At what strain along [111] under uniaxial stress does the maximum zone-centre phonon frequency without LO shift of C (diamond) reach 1339 cm⁻¹, to within 4 cm⁻¹? We answer this with PBEsol calculations in the unnamed plane-wave code. Since calculations could be done at -2.4, -1.2, 0, +1.2 and +2.4 % only, the question must be answered among these values.

We begin at 0 % and obtain 1306 cm⁻¹.

The value is below the target. With only one point we cannot tell the direction, so we try -1.2 % as well, which gives 1342 cm⁻¹.

This lies within the tolerance, so 1339 cm⁻¹ counts as reached after two runs in total.

For the record, interpolating between the runs gives about -1.10 % as the setting for exactly 1339 cm⁻¹.